This section finds the biaxial strain in the (010) plane at which Ba2HfTiO6 (Pmm2) has a minimum direct gap of 2.860 eV, within 0.030 eV. The runs use PBEsol in VASP 6.6.1. The calculations cover only the settings -3, -1.5, 0, +1.5 and +3 %.

The first run, at 0 %, gives 2.623 eV. This is below the target. A second run, at +3 %, is needed to find the direction. It gives 2.844 eV. The result is close enough to the target. The search took two runs.